# Search among crystals that contain selenium for a given volume per atom

Which of 14 crystals that contain selenium comes to a volume per atom of 21.3 Å³, within 0.6 Å³? Calculations with PBEsol in VASP, made one candidate at a time, answer this. The mean atomic mass of each candidate is already known and is listed below.

```
candidate            mean atomic mass (u)
Be2SeS (I-42d)                      32.26
Ge3Sn2TeSe2S2 (Cm)                  80.50
WSe3 (P4/mbm)                      105.19
Cd4Te3Se (Pm)                      113.93
Zn5CdSe4S2 (R3)                     68.28
SiSnSe2S2 (C2)                      61.48
Ga2Ag2Te2SeS (P3m1)                 90.18
Hg4TeSeS2 (P-4m2)                  134.13
ZrSe2 (fluorite)                    83.06
Al4Cu4Te3SeS4 (P1)                  59.51
In2CuAgSe4 (I-4)                    89.62
In4TeSeO4 (Cmmm)                    72.98
Zn3HgSe4 (P-4m2)                    89.08
Ge3SnSe3S (Pmm2)                    75.70
```

In earlier results for crystals that contain selenium, those with a higher mean atomic mass mostly had a larger volume per atom. I relied on this when choosing the next candidate.

I began with WSe3, which gave 35.3 Å³. This is too high, so I turned to a crystal with a lower mean atomic mass: Al4Cu4Te3SeS4, whose mean atomic mass is 59.51 u. It gave 21.5 Å³. That places the crystal within the tolerance, and the search among the candidates ended there.